## Selecting a crystal with a prescribed density of states near the Fermi level from crystals that contain iron

The search covers 14 crystals that contain iron and seeks a density of states near the Fermi level of 0.350 states/eV per atom, within 0.020 states/eV per atom. The density of states near the Fermi level of each candidate is calculated separately with r2SCAN in the unnamed code. The structures were taken from an earlier relaxation with PBEsol.

Each candidate's mean atomic mass is known in advance and appears in the following table.

| candidate | structure | mean atomic mass (u) |
|---|---|---|
| Fe2CoNiB2 | Fmm2 | 41.82 |
| Fe2MoB4 | Immm | 35.84 |
| Sc2AlFeO6 | Fm-3m | 26.87 |
| FeCoTe2 | Imm2 | 92.49 |
| MnFe2Co2 | Imm2 | 56.90 |
| Fe3Sn | P6_3/mmc | 71.56 |
| FeCoB | Ima2 | 41.86 |
| MnFeNi6 | Fm-3m | 57.87 |
| FeNi3Pd3Pt | P-4m2 | 93.28 |
| Fe6AgPt | P4/mmm | 79.75 |
| Fe5Ni | Cmmm | 56.32 |
| FeNi2Pt | Cmmm | 92.08 |
| FeNiCu | P3m1 | 59.36 |
| Fe3Sn | Fm-3m | 71.56 |

Earlier results for crystals that contain iron show that those with a higher mean atomic mass mostly have a higher density of states near the Fermi level. This guides the choice of candidates.

1. Starting with Fe2MoB4, the density of states near the Fermi level is found to be 0.396 states/eV per atom.
2. The result lies above the target. The search therefore moves to Sc2AlFeO6, whose mean atomic mass is lower at 26.87 u, and obtains 0.337 states/eV per atom.

This crystal fulfils the condition, which concludes the search.